Our goal is to find, among 13 crystals that contain manganese, a crystal with a band gap of 1.50 eV, to within 0.08 eV. The band gap is calculated with PBEsol+DMFT in w2dynamics 1.1.5 on the bands of Quantum ESPRESSO 7.5, one candidate at a time. These calculations use structures that were relaxed with a different method, HSE06. DMFT describes the paramagnet at 600 K. For every candidate we already know the mean atomic mass, listed below.

```
candidate     structure  mean atomic mass (u)
MnS            wurtzite                  43.5
MnCd3Te4          P-43m                 112.8
BaMnF6            Fm-3m                  38.3
MnCdTe2           P-4m2                 105.6
MgMnW2O8             P2                  47.9
SrMnWO6            P312                  46.9
MnSnO3              R-3                  44.3
MgMnF6            Fm-3m                  24.2
Mn2As2O7           C2/m                  33.8
Mn5HgSe2S4         P3m1                  63.5
MnZnF6            Fm-3m                  29.3
MnTe        zinc blende                  91.3
MgMnW2O8            P-1                  47.9
```

To choose the next candidate, we lean on earlier results for crystals that contain manganese, which show that those with a higher mean atomic mass mostly have a smaller band gap.

First up is MnTe, with a band gap of 2.29 eV.

The result exceeds the target, so a higher mean atomic mass is needed. MnCd3Te4 has 112.8 u and gives 1.33 eV.

From the last two results, a straight line says we need a mean atomic mass of roughly 109.0 u. Among the remaining crystals, MnCdTe2 is nearest with 105.6 u. Its result is 1.49 eV.

That settles it: this is the crystal we were looking for, found after three runs.